The search concerns 13 crystals that contain indium, and the goal is an effective electron mass of 0.46 mₑ, within 0.02 mₑ. With PBE+D3(BJ) in CP2K, the candidates are calculated one at a time. Each candidate has a band gap known from earlier calculations. These values appear in the following table.

| candidate | structure | band gap (eV) |
|---|---|---|
| In6TeSe3S2 | Cm | 0.442 |
| GaIn3Se4 | Cm | 0.305 |
| InB5Sb3N3 | C2 | 0.481 |
| LaInTe3 | P3m1 | 0.551 |
| AlGa3In4Se6S2 | P3m1 | 0.519 |
| AlGa2InO6 | R3 | 2.418 |
| GaIn3S4 | Pm | 0.704 |
| AlGaIn2O6 | Cm | 1.579 |
| GaInCdO4 | R3m | 0.595 |
| Ga3InP4 | R3m | 0.974 |
| GaIn5Se6 | Cm | 0.318 |
| NaInCl4 | R-3m | 1.667 |
| In2PI | R3m | 0.885 |

For crystals that contain indium, earlier results link a larger band gap to a larger effective electron mass in most cases. The choice of the next candidate follows this rule.

For GaInCdO4, the first candidate, the calculation gives 0.14 mₑ. Being too low, the value points to a larger band gap. Accordingly, NaInCl4 (1.667 eV) is calculated next, giving 0.45 mₑ. That matches the target of 0.46 mₑ within the tolerance, so this is the crystal that was looked for.